# Finding the pressure that gives H3C3S (P2_1/c) a set lattice parameter b

Find, with r2SCAN+D3(BJ) in the unnamed plane-wave code, the pressure that gives H3C3S (P2_1/c) a lattice parameter b of 12.6509 Å within 0.0800 Å. The search is restricted to the settings 0, 2, 4, 6 and 8 GPa.

The first run, at 2 GPa, gives 13.3366 Å.

The current value is too high. As pressure usually shortens the lattice parameters, 6 GPa is the setting to try next. It gives 12.6893 Å. This lies within the tolerance. Done after two runs.